Among 10 crystals that contain tungsten, one with a mean nearest-neighbour distance of 2.635 Å (tolerance 0.010 Å) is sought. Each candidate is calculated separately, rev-vdW-DF2 in CP2K. The mean atomic mass is already known for every candidate:

| candidate | structure | mean atomic mass (u) |
|---|---|---|
| Nb2W | I4/mmm | 123 |
| WSiGe | I4mm | 95 |
| NbWSe4 | Cm | 99 |
| PdWGe | P4/nmm | 121 |
| TiCu2AgW | I4mm | 93 |
| NbWS4 | Pm | 67 |
| WMoSeS3 | P3m1 | 76 |
| NbWTe2Se2 | P-6m2 | 115 |
| WMoSe3S | P2_1/m | 91 |
| ReWTe2S2 | P3m1 | 115 |

Among crystals that contain tungsten, a higher mean atomic mass has mostly gone with a larger mean nearest-neighbour distance in earlier results. The search uses this to pick candidates. The search starts at ReWTe2S2, which gives a mean nearest-neighbour distance of 2.531 Å. Too low, so a crystal with a higher mean atomic mass is next: Nb2W (mean atomic mass 123 u). It gives 2.794 Å. To bring the value down, PdWGe is chosen for its lower mean atomic mass (121 u). Result: 2.629 Å. This crystal is the one that was looked for, and the search ends.